Tuning the minimum direct gap of BiSbTe3 (P2/m) by pressure

At what pressure is the minimum direct gap of BiSbTe3 (P2/m) equal to 0.51 eV, within 0.01 eV? We answer with r2SCAN+D4 runs in VASP 6.6.1. The available settings are limited to 0, 0.5, 1 and 1.5 GPa.

At 0.5 GPa, the first run gives 0.44 eV. Too low. A single run does not tell the direction, so we try 1.5 GPa as well and get 0.35 eV. A straight line through the last two runs reaches the target at about −0.28 GPa. The nearest available setting is 0 GPa, which gives 0.51 eV. This matches 0.51 eV within the tolerance, which ends the search.